Among 10 single layers, one with a minimum direct gap of 2.560 eV is sought. The tolerance is 0.040 eV. Candidates are calculated one after the other with HSE06+D3 in VASP 6.6.1. The table below shows the mean nearest-neighbour distance for each candidate. These values come from earlier calculations.

```
candidate  mean nearest-neighbour distance (Å)
Mo4Se7S                                   2.46
Al2Se5                                    2.40
AsSe2                                     2.36
InGeTe3                                   2.63
SiBiTe3                                   2.60
BiSe2                                     2.56
SbSe2                                     2.49
InS                                       2.52
InSiTe3                                   2.56
GeSbTe3                                   2.65
```

The candidates are single layers. For such single layers, earlier results link a larger mean nearest-neighbour distance with a smaller minimum direct gap in most cases. The choice relies on this link.

The search starts with GeSbTe3. The result is 1.694 eV.

The value falls short. A smaller mean nearest-neighbour distance should help. Mo4Se7S has 2.46 Å and gives 2.066 eV.

Too low. The next pick is AsSe2, whose mean nearest-neighbour distance is smaller, at 2.36 Å. The result is 2.834 eV.

A linear estimate from the last two results points to a mean nearest-neighbour distance near 2.40 Å. The closest candidate left is Al2Se5, with 2.40 Å. Its result is 2.572 eV.

It matches the target of 2.560 eV. The search stops after four runs.